Among 10 crystals of space group C2/m, the aim was to find one with a mean nearest-neighbour distance of 2.94 Å within 0.03 Å. The mean nearest-neighbour distance was calculated for one candidate at a time with r2SCAN+D4 in the unnamed plane-wave code. For all candidates, the mean atomic mass had been determined previously. The values are listed below.

```json
[
  {"candidate": "As2Se3", "mean atomic mass (u)": 77.4},
  {"candidate": "MgCdI4", "mean atomic mass (u)": 107.4},
  {"candidate": "Ba2Cu2O3", "mean atomic mass (u)": 64.2},
  {"candidate": "Ga3AlN4", "mean atomic mass (u)": 36.5},
  {"candidate": "Li3Al2GaO6", "mean atomic mass (u)": 20.0},
  {"candidate": "As2Te3", "mean atomic mass (u)": 106.5},
  {"candidate": "MgZn4O5", "mean atomic mass (u)": 36.6},
  {"candidate": "As2S3", "mean atomic mass (u)": 49.2},
  {"candidate": "H4C9N2O", "mean atomic mass (u)": 9.8},
  {"candidate": "Sb4Te3S3", "mean atomic mass (u)": 96.6}
]
```

The choice was guided by earlier results for crystals of space group C2/m, in which a higher mean atomic mass mostly went with a larger mean nearest-neighbour distance.

The first candidate was Ga3AlN4, for which the mean nearest-neighbour distance came out as 2.06 Å. Since the value fell short of the target, the next candidate had a higher mean atomic mass. This was Sb4Te3S3 (96.6 u), which gave 2.76 Å. The value was below the target. A crystal with a higher mean atomic mass, MgCdI4 at 107.4 u, was calculated next and yielded 2.95 Å. This crystal was therefore the one sought, and the search ended.